This search looked for the strain along [0001] under uniaxial stress that gave Ga3Cu2 (P-3m1) a mean nearest-neighbour distance of 2.519 Å, within 0.002 Å. The mean nearest-neighbour distance was calculated with HSE06, using the unnamed code. The only settings at which runs could be carried out were 0, +0.75, +1.5 and +2.25 %.

The first run, at +0.75 %, gave 2.507 Å. At this point the value was too low. From physics, stretching a crystal usually moves its atoms apart. Following this, +1.5 % was run next and gave 2.519 Å. This met the target: at +1.5 %, the value was 2.519 Å, after two runs in total.